**Finding the biaxial strain in the (11-20) plane that gives Tl3AsS3 (R3m) the wanted strain normal to the plane**

Using PBEsol in VASP, I search for the biaxial strain in the (11-20) plane at which the strain normal to the plane of Tl3AsS3 (R3m) equals -1.480 %, within 0.200 %. For this question, I am limited to -2, -1, +1 and +2 %.

My first run is at -2 %. The result is 3.087 %. My result is too high at this point. Since a crystal that is stretched in a plane usually gets thinner across it, the next setting should be +1 %. It gives -0.795 %.

The last step went the right way but not far enough, so I go further, to +2 %. It gives -1.464 %. This is within the tolerance, so the search ends here.